The task is to find, among 10 crystals of space group Fm-3m, a crystal whose maximum zone-centre phonon frequency without LO shift lies within 20.0 cm⁻¹ of 795.8 cm⁻¹. Candidates are calculated one after the other with PBEsol in VASP. The table below collects the volume per atom of the candidates, as found in earlier calculations.

<table>
<tr><th>candidate</th><th>volume per atom (Å³)</th></tr>
<tr><td>Rb2SeCl6</td><td>27.509</td></tr>
<tr><td>Ba2ZrPbO6</td><td>15.168</td></tr>
<tr><td>Sr2NbGaO6</td><td>12.222</td></tr>
<tr><td>Cs2ZrI6</td><td>42.683</td></tr>
<tr><td>K2TaAsO6</td><td>11.434</td></tr>
<tr><td>Fe3Pd</td><td>12.387</td></tr>
<tr><td>Cs2LiLuCl6</td><td>27.213</td></tr>
<tr><td>NaSr2ClO6</td><td>11.538</td></tr>
<tr><td>BaSrHf2O6</td><td>14.050</td></tr>
<tr><td>Sr2NbAlO6</td><td>11.721</td></tr>
</table>

Since earlier results for crystals of space group Fm-3m show that those with a larger volume per atom mostly have a lower maximum zone-centre phonon frequency without LO shift, the volume per atom of each candidate offered a guide to where its maximum zone-centre phonon frequency without LO shift would lie.

Starting with K2TaAsO6, the calculation gives 859.6 cm⁻¹. The result lies above the target. The next candidate therefore has a larger volume per atom: BaSrHf2O6, at 14.050 Å³, which gives 841.3 cm⁻¹. The result is too high. Turning to a larger volume per atom, the next candidate is Cs2LiLuCl6 (27.213 Å³), which gives 285.2 cm⁻¹. A straight line through the last two results puts the target at a volume per atom of about 15.127 Å³. Of the candidates left, Ba2ZrPbO6 comes nearest (15.168 Å³), and it gives 748.2 cm⁻¹. Taken together, the results so far and the rule that guided the search place the volume per atom of the wanted crystal between 14.050 Å³ and 15.168 Å³. None of the candidates still untried falls within that interval, so the search ends here after four runs. The closest result was that of BaSrHf2O6, at 841.3 cm⁻¹.